Here the task is to pick, out of 12 crystals of space group P4/mmm, one whose elastic constant C11 is 168.87 GPa, within 10.00 GPa. Each candidate is run separately with SevenNet-l3i5 in SevenNet 0.13.0.

For each candidate, the mean nearest-neighbour distance is available from earlier calculations:

```
candidate   mean nearest-neighbour distance (Å)
La2In8Co                                 3.0758
Mg4Te2SeS                                2.7488
VAl2Ge                                   2.7542
TaPbNO2                                  2.2018
SrCaCu2Se4                               2.6331
Mg4SiGe                                  2.7593
TaCo2Ru                                  2.6512
CdPbSeS                                  2.9070
HfWCN                                    2.1605
CoNi3Ge8                                 2.4432
DyBi2O4F                                 2.3816
BaCaW2S6                                 2.5735
```

Going by earlier results for crystals of space group P4/mmm, those with a larger mean nearest-neighbour distance mostly have a lower elastic constant C11. This guides which one to try.

1. The first candidate is La2In8Co, and its elastic constant C11 comes out as 82.69 GPa.
2. Since the result is below the target, I picked CdPbSeS, with a smaller mean nearest-neighbour distance of 2.9070 Å, and got 87.69 GPa.
3. Too low. Moving to a smaller mean nearest-neighbour distance, the next candidate is Mg4Te2SeS at 2.7488 Å, giving 99.57 GPa.
4. The value falls short, so the choice falls on BaCaW2S6, which has a smaller mean nearest-neighbour distance of 2.5735 Å. It gives 160.00 GPa.

It falls within the tolerance, so the crystal has been found.